This report covers a search for the biaxial strain in the (110) plane that gives SiO2 (Fd-3m) a volume per atom of 18.1 Å³ within 0.1 Å³, based on PW91 calculations in SIESTA 5.4.2. No settings other than -2, -1, 0, +1 and +2 % can be run.

The initial calculation is made at 0 % and returns 17.6 Å³.

The result so far is too low, and stretching a crystal usually gives it more volume. On that basis the search continues with +2 %, which returns 18.1 Å³.

This agrees with the target within tolerance, which ends the search.